The aim was to find the biaxial strain in the (0001) plane for which La3AgGeS7 (P6_3) has an effective electron mass of 1.142 mₑ, to a tolerance of 0.020 mₑ. Calculations were carried out with PBE in VASP. Runs are available at -2, -1, +1 and +2 % and at no other settings.

At -1 %, the initial run gave a value of 0.957 mₑ. The value is too low, and one point alone does not indicate the direction of the trend. A second run at -2 % gave 0.906 mₑ. A straight line through the last two points reaches the target at about +2.6 %. The nearest available setting is +2 %, which gave 1.218 mₑ. The last two results, joined by a straight line, point to about +1.0 %. A calculation at the nearest available setting, +1 %, gave 1.154 mₑ. This meets the target: at +1 %, the value is 1.154 mₑ, reached after four runs.